### Determination of the biaxial strain in the (001) plane that gives BaCu2S2 (I4/mmm) the required in-plane stress

This section describes a search for the biaxial strain in the (001) plane that brings the in-plane stress of BaCu2S2 (I4/mmm) to -1.990 GPa, within 0.400 GPa. All runs use PBEsol in VASP. Runs can be carried out at -3, -1.5, +1.5 and +3 % only.

The search begins at +1.5 %, where the result is 1.901 GPa. The present value is too high. As more stretching needs more tensile stress, the appropriate next setting is -3 %. The calculation at this setting gives -4.525 GPa. From the last two points, a linear estimate puts the target at roughly -1.2 %. Using -1.5 %, the nearest available setting, the calculation gives -2.127 GPa. The deviation from -1.990 GPa is within the tolerance. The search is therefore complete after three runs.